## Tuning the mean nearest-neighbour distance of Cs3YBr6 (Fm-3m) by pressure

It is to be determined at which pressure the mean nearest-neighbour distance of Cs3YBr6 (Fm-3m) reaches 3.01 Å, within 0.01 Å. This is answered by calculations with PBEsol in Quantum ESPRESSO 7.5. No setting other than 0, 1.5, 3 and 6 GPa can be used in a run.

Starting at 0 GPa, the first result is 3.12 Å. Because pressure usually brings the atoms closer together and the current value is too high, 3 GPa is chosen for the next run. It yields 3.01 Å. The search therefore ends, the target of 3.01 Å having been reached within the tolerance after two runs.